**Picking one of the crystals that contain fluorine by its minimum direct gap**

Which of 14 crystals that contain fluorine has a minimum direct gap of 3.6 eV, within 0.2 eV? We calculate the minimum direct gap with PBE+U in GPAW, one candidate at a time. The atomic positions and cell shapes were relaxed in advance, using PBEsol. We already know the mean atomic mass of all candidates, as the following table shows.

| candidate | structure | mean atomic mass (u) |
|---|---|---|
| CsLiNiF6 | F-43m | 34.7 |
| CsRbNiF6 | F-43m | 43.5 |
| ZnF2 | rutile | 34.5 |
| LiVF3 | R-3 | 23.0 |
| CsKNiF6 | F-43m | 38.3 |
| KNa2AlF6 | Fm-3m | 22.6 |
| KNa2ScF6 | Fm-3m | 24.4 |
| KNa2IrF6 | Fm-3m | 39.1 |
| CsNaNiF6 | F-43m | 36.5 |
| MnF2 | rutile | 31.0 |
| FeF2 | rutile | 31.3 |
| K2AgF3 | P-3m1 | 40.5 |
| LiTaF3 | R-3 | 49.0 |
| NiF2 | rutile | 32.2 |

Earlier results for crystals that contain fluorine show that those with a higher mean atomic mass mostly have a smaller minimum direct gap. We use this to guide the choice among the candidates.

Our first calculation is for K2AgF3, with a result of 2.1 eV. The result is below the target. We therefore move to a lower mean atomic mass and try NiF2 (32.2 u), which gives 5.5 eV. A linear estimate from the last two results suggests a mean atomic mass of roughly 36.8 u. CsNaNiF6, with 36.5 u, is the nearest candidate left, and its result is 2.6 eV. From a straight line through the previous two results, the target should sit at a mean atomic mass near 35.0 u. The best match left is CsLiNiF6, whose mean atomic mass is 34.7 u, and it gives 2.6 eV. That is too low, so next we take a crystal with a lower mean atomic mass: ZnF2, whose mean atomic mass is 34.5 u. It gives 3.5 eV. This crystal matches the target of 3.6 eV, so the search ends after five runs.